At which pressure does the lattice parameter c of MoSnSeS3 (P3m1) come to 11.434 Å, within 0.040 Å? This is found out here by a series of calculations with rVV10, carried out in VASP 6.6.1. For this question, the settings at which runs can be carried out are 0, 1.5, 3 and 6 GPa, and no others.

The first run is made at 0 GPa, and a value of 11.867 Å is obtained.

A value that is too high has been obtained. As pressure usually shortens the lattice parameters, the next run is made at 3 GPa. This run yields 11.413 Å. The target is reached at 3 GPa with 11.413 Å, and no further runs are needed.